At which strain along the line at right angles to a shortest lattice vector under uniaxial stress does the minimum direct gap of GaS (single layer) reach 2.96 eV, give or take 0.01 eV? Calculations with r2SCAN in VASP can answer that. These calculations start from structures that had already been relaxed with another method, PBE. Only -0.5, 0, +0.5 and +1 % are available as settings for the runs.

A first calculation at 0 % yields 2.92 eV. The value is below the target, and it is not yet clear which way the setting should change. At −0.5 % the result is 2.96 eV. That is close enough, and the search ends.